Here 10 crystals of space group Pm-3n are searched for a mean nearest-neighbour distance of 2.4974 Å, within 0.0090 Å. r2SCAN runs in VASP 6.6.1 take them one after another. Candidates with their known mean atomic mass:

\begin{tabular}{lr}
\hline
candidate & mean atomic mass (u) \\
\hline
Fe3As & 61 \\
GaW3 & 155 \\
Ta3Au & 185 \\
Nb3Sb & 100 \\
Nb3Ge & 88 \\
Nb3Si & 77 \\
V3Pt & 87 \\
Nb3Au & 119 \\
Ga3Au & 102 \\
Nb3Ga & 87 \\
\hline
\end{tabular}

Earlier results for crystals of space group Pm-3n show that a higher mean atomic mass mostly goes with a larger mean nearest-neighbour distance. This guides the choice. The first candidate is Nb3Ga. Its mean nearest-neighbour distance comes out as 2.6571 Å. Above target, so Fe3As is chosen for its lower mean atomic mass of 61 u. It yields 2.3799 Å. The last two points suggest, on a straight line, a mean atomic mass of about 72 u. With 77 u, Nb3Si is the closest remaining choice, giving 2.6388 Å. No match was found. Given the rule that guided the search and the values found so far, the mean atomic mass of the wanted crystal should fall between 61 u and 77 u. Every untried candidate lies outside that range. The nearest value came from Fe3As, at 2.3799 Å.